The aim here is to find the biaxial strain in its plane at which As4P3I3 (single layer) has a band gap of 0.41 eV, to within 0.01 eV. The runs were done with HSE06@PBE in GPAW. Be aware that the structures were not relaxed with the same method. The relaxation was done earlier with PBE. Calculations are available only at the following settings: 0, +1, +2 and +4 %.

The first run, at 0 %, gives 0.60 eV. The first run sat at one end of the available settings and its value came out too high. That leaves only the settings on one side, so the next run uses +2 %, which gives 0.51 eV. From the last two runs, a linear estimate places the target at about +4.2 %. At +4 %, the closest available setting, the result is 0.41 eV. This is within the tolerance of the target, so the search stops here after three runs.